Calculations in GPAW with PBEsol are used here. They should find the strain along [001] under uniaxial stress at which NiPd7B4 (Cm) reaches a mean nearest-neighbour distance of 2.0486 Å, within 0.0005 Å. Each run must use one of the listed settings. These are -2.4, -1.6, -0.8 and 0 %.

The search begins at -0.8 %, with a result of 2.0522 Å. Our value is too high. Because stretching a crystal usually moves its atoms apart, the search moves toward -1.6 %. That run gives 2.0486 Å. That is close enough to 2.0486 Å. The search stops after two runs.